# Finding the pressure that gives TiSiP2I2 (Pm) its wanted lattice parameter c

This search targets a lattice parameter c of 6.8209 Å, within 0.0060 Å, for TiSiP2I2 (Pm). The variable is the pressure, and r2SCAN+D3(BJ) calculations in GPAW supply each value. We restrict the runs to 0, 0.5, 1 and 2 GPa, and no intermediate settings are computed.

The search starts at 0.5 GPa, where the result is 6.7800 Å. The current result is too low, and pressure usually shortens the lattice parameters. The next run therefore uses 0 GPa and yields 6.8172 Å. The value now falls within the tolerance, which ends the search after two runs.